The aim here is to find the biaxial strain in the (110) plane at which the in-plane stress of TiN (rock salt) comes to 4.841 GPa, within 1.000 GPa. Each step is an RPBE calculation run in VASP. Calculations are available only at -2, -1, +1 and +2 %, so the answer has to be one of these settings.

Starting at −2 %, we find −11.773 GPa. Because more stretching needs more tensile stress and the current value is too low, the search moves to −1 %. The result there is −5.628 GPa. The linear estimate from the last two runs is about +0.7 %. The nearest setting we can use is +1 %, giving 5.251 GPa. That is close enough to 4.841 GPa, and the search stops after three runs.